Adjustment of pressure to reach a set lattice parameter a for TiCoCu2 (P4mm)

This search determined the pressure at which the lattice parameter a of TiCoCu2 (P4mm) equalled 3.0054 Å within 0.0020 Å, using PBEsol in VASP. At no setting other than 0, 1.5, 3, 4.5 and 6 GPa was a run possible.

At 4.5 GPa, the starting point, the result was 3.0129 Å. The value so far was too high. Since pressure usually shortens the lattice parameters, the next run used 6 GPa, which gave 3.0052 Å. This met the tolerance, and the search stopped after two runs.